The search concerns ZnSiO3 (R3m) and asks which thickness of a film with (11-20) faces brings its mean nearest-neighbour distance to 1.730 Å, within 0.001 Å. The answer is obtained from r2SCAN calculations in VASP. Calculations are available only at 6.3, 7.8, 9.4 and 11 Å.

The first run, at 7.8 Å, gives 1.740 Å. The value is higher than the target. To establish which way to proceed, a second calculation is performed at 9.4 Å, which yields 1.742 Å. As the last step increased the deviation from the target, the direction is reversed. The calculation at 6.3 Å yields 1.730 Å. This lies within the tolerance, and no further runs are required.